We have 10 crystals that contain aluminium and want one with a band gap of 4.0 eV, allowing 0.2 eV. Calculations with AM05 in ABINIT 10.8.3 are made for one candidate at a time. Before these calculations, the structures were relaxed with a different method, PBE.

We start from the mean atomic mass of the candidates, known in advance and given in the following table.

```
candidate         mean atomic mass (u)
YScAlN3 (Pmmm)                    33.8
YAl2N3 (Pmmm)                     30.8
HfNbAlC (P-3m1)                   77.6
AlAsO4 (I-4)                      27.7
Al2CoRu (P4/mmm)                  53.5
AlGaSbN (R3m)                     58.1
AlIn3As3P (Pm)                    78.4
AlGaAsN (R3m)                     46.4
Al2CoMo (P4/mmm)                  52.2
AlGa3As2P2 (Cm)                   56.0
```

A useful guide comes from earlier results for crystals that contain aluminium. Those with a higher mean atomic mass mostly have a smaller band gap, so we pick candidates with this in mind. The first candidate is AlIn3As3P, and its band gap comes out as 0.2 eV. This is too low, so we turn to a crystal with a lower mean atomic mass: YScAlN3, whose mean atomic mass is 33.8 u. It gives 0.5 eV. Since we are below the target, we choose a crystal with a lower mean atomic mass. AlAsO4, at 27.7 u, gives 4.3 eV. The last two results, joined by a straight line, reach the target at a mean atomic mass of roughly 28.2 u. YAl2N3, with 30.8 u, is the nearest candidate left, and its result is 1.3 eV. After four runs, the search ends without a match. Taken together, the results so far and the rule that guided the search place the wanted crystal at a mean atomic mass between 27.7 u and 30.8 u, yet none of the untried candidates falls in that range. The closest result was that of AlAsO4, at 4.3 eV.